### How the biaxial strain in the (010) plane controls the effective hole mass of ZrHf2TiO8 (Cm)

Here the task is to find which biaxial strain in the (010) plane gives ZrHf2TiO8 (Cm) an effective hole mass of 2.80 mₑ, within 0.02 mₑ, and PBE calculations in CP2K do the work. All crystal structures had been relaxed with r2SCAN before these calculations were run. Now, runs can be done at -3, -2, -1 and 0 %, but not at any other setting.

Beginning at 0 %, the result is 2.97 mₑ. The first run lay at the limit of the available settings, and its value is too high. Of the settings left, -1 % is taken next. The result is 2.80 mₑ. That result is within the tolerance, and the search ends.